# Selecting from crystals that contain phosphorus by density

Calculations with r2SCAN in VASP 6.6.1 are used to find which of 12 crystals that contain phosphorus has a density of 3.54 g/cm³ to within 0.10 g/cm³, treating one candidate at a time.

The following table lists the candidates with their previously known mean atomic mass.

| candidate | structure | mean atomic mass (u) |
|---|---|---|
| Al8Ga2Sb5AsP4 | C2 | 58.1 |
| AlInBiP | P3m1 | 95.4 |
| Sr2BiSb2P | Imma | 109.8 |
| Ca2Cu6P5 | I4/mmm | 47.4 |
| AlGa3In2P6 | P3m1 | 54.3 |
| Al2Ga2SbAs2P | Fmm2 | 62.0 |
| ZnP2 | P2_1/c | 42.4 |
| Al3B3Sb2PN3 | P31m | 35.8 |
| Al3PN2 | P3m1 | 23.3 |
| KMg4As2P | P4/mmm | 39.6 |
| Hf5P4C | I4/m | 102.8 |
| B3SbAsP | Cm | 43.3 |

The choice of the next candidate is guided by earlier results for crystals that contain phosphorus, in which a higher mean atomic mass is mostly accompanied by a higher density.

1. The first calculation concerns AlInBiP. Its density comes out at 5.52 g/cm³.
2. Since the value exceeds the target, the next candidate should have a lower mean atomic mass. The calculation for Al2Ga2SbAs2P, whose mean atomic mass is 62.0 u, gives 4.36 g/cm³.
3. A straight line through the last two results puts the target at a mean atomic mass of about 38.4 u. Of the remaining candidates, KMg4As2P comes closest (39.6 u), and it gives 2.67 g/cm³.
4. The straight line defined by the two most recent results reaches the target at a mean atomic mass near 51.1 u. Accordingly, AlGa3In2P6 is calculated next, its mean atomic mass of 54.3 u being the closest among those left. The result is 4.08 g/cm³.
5. A linear estimate through the last two points indicates a mean atomic mass of about 48.7 u for the target. The remaining candidate nearest to this is Ca2Cu6P5, at 47.4 u, which gives 5.26 g/cm³.
6. The result for Ca2Cu6P5 departs from the expected trend and lies further from the target. This indicates that the mean atomic mass alone does not govern the outcome. The search proceeds nonetheless. As the value is too high, a candidate with a lower mean atomic mass is selected, namely ZnP2, with 42.4 u. Its result is 3.60 g/cm³.

The result matches the target of 3.54 g/cm³ within the tolerance, so this crystal is the one sought, found after six runs.